**Formation energy among crystals that contain silicon**

The question here is which of 14 crystals that contain silicon reaches a formation energy of -0.3621 eV/atom, give or take 0.0600 eV/atom. We calculated the formation energy one candidate at a time, using LDA in SIESTA 5.4.2.

Here are the volumes per atom of all the candidates, as found in earlier calculations.

| candidate | structure | volume per atom (Å³) |
|---|---|---|
| ZrTi2NbSi8 | Pmm2 | 14.416 |
| MgSiN2 | P3m1 | 10.687 |
| TiTaSi2 | P-6m2 | 14.823 |
| WSi | Cmmm | 14.041 |
| ZrSiGe2O8 | Cmm2 | 9.759 |
| Si4Ge3Sn2C | Cm | 20.808 |
| SiGe5Sn2 | P3m1 | 25.086 |
| HfVSiGe | Pmm2 | 15.397 |
| Ni2Ir5Si2Ge2 | P3m1 | 13.597 |
| Co2NiPtSi4 | Pm | 12.175 |
| Ta3VSi4 | Pmm2 | 14.653 |
| ZrTi2TaSi8 | Pmm2 | 14.379 |
| ZrTi2VSi8 | Pmm2 | 13.946 |
| Co2PdSi6 | Immm | 13.289 |

Our choice was guided by earlier results for crystals that contain silicon, where those with a larger volume per atom mostly also have a higher formation energy.

For MgSiN2, our first candidate, we get a formation energy of -1.3317 eV/atom.

Since this is too low, the next candidate should have a larger volume per atom. We chose HfVSiGe (15.397 Å³) and got -0.3471 eV/atom.

This matches -0.3621 eV/atom within the tolerance, so the search is over.